# Identifying, among crystals of the CsCl type, a crystal of given lattice parameter a

This search looks for a crystal with a lattice parameter a of 3.33 Å, within 0.01 Å, among 11 crystals of the CsCl type. Each candidate is calculated separately with PBE as implemented in SIESTA 5.4.2. The table below gives the known mean atomic mass of every candidate.

| candidate | mean atomic mass (u) |
|---|---|
| ScRu | 73.0 |
| VRu | 76.0 |
| CuPd | 85.0 |
| SrCd | 100.0 |
| MnAl | 41.0 |
| TaRu | 141.0 |
| TiNi | 53.3 |
| NiGe | 65.7 |
| HfPt | 186.8 |
| NbRu | 97.0 |
| TaSi | 104.5 |

Within crystals of the CsCl type, earlier results associate a higher mean atomic mass mostly with a larger lattice parameter a, which guides the choice. The first candidate is NbRu, with a calculated lattice parameter a of 3.18 Å. This is below the target, so a crystal with a higher mean atomic mass is taken next: TaSi, with a mean atomic mass of 104.5 u. It gives 3.15 Å. The value for TaSi runs counter to the rule of thumb and moves away from the target. Factors other than the mean atomic mass evidently contribute, and further candidates are examined. With the value too low, the next choice is TaRu, whose mean atomic mass of 141.0 u is higher. The calculation gives 3.18 Å. As the result lies below the target, HfPt is chosen next for its higher mean atomic mass of 186.8 u. It yields 3.33 Å. This meets the target within the tolerance, and the crystal sought is thus identified.